# Reaching a wanted strain normal to the plane in In2Cu2Au (P3m1) by adjusting the biaxial strain in the (10-10) plane

For In2Cu2Au (P3m1), we look for the biaxial strain in the (10-10) plane that brings the strain normal to the plane to 1.3 %, allowing a deviation of 0.2 %, and we do so by running PET-OMAD-S calculations in UPET 0.3.1. The only settings at which we can run the calculation are -2, -1, +1 and +2 %.

We begin at +2 %, where the calculation yields -2.0 %. So far the result is too low. Physics tells us that a crystal that is stretched in a plane usually gets thinner across it, and following that hint we move to -1 %, where the value comes out at 1.2 %. That falls within the tolerance, so no further runs are needed, and the search is complete after two runs.